### Determination of the pressure that yields a prescribed volume per atom in Os (hcp)

The aim is a volume per atom of 14.24 Å³ for Os (hcp), with a tolerance of 0.02 Å³. The required pressure is located by a series of LAK calculations in VASP 6.6.1. The settings considered here are restricted to 0, 2.5, 5 and 7.5 GPa.

The search is begun at 0 GPa, where 14.28 Å³ is found. It is known that pressure lowers the volume per atom. With the current value too high, the calculation was therefore repeated at 5 GPa, which yielded 14.10 Å³. The target lies between the results at 0 GPa and 5 GPa, so 2.5 GPa is tried next, giving 14.19 Å³. No setting was found that meets the target. The results for 0 GPa and 2.5 GPa, which are adjacent, enclose 14.24 Å³, yet both lie outside the tolerance. The nearest value, 14.28 Å³, is obtained with 0 GPa, and a straight line between the two results reaches the target at roughly 1.1 GPa.